My aim was to find the biaxial strain in the (001) plane for which the density of HfTiN2 (P4/mmm) comes to 9.958 g/cm³ with an accuracy of 0.020 g/cm³. I did this with PET-OMAD-S in UPET. The settings available to me were -1, 0, +1 and +2 %, and no others.

At 0 %, where I began, the value came out as 10.110 g/cm³. The value so far was too high. Since stretching a crystal usually lowers its density, I moved to +1 %, which gave 9.950 g/cm³. Because this result is within the tolerance of the target, I did not need any further runs. From an interpolation between the runs, 9.958 g/cm³ itself would be reached at about +0.95 %.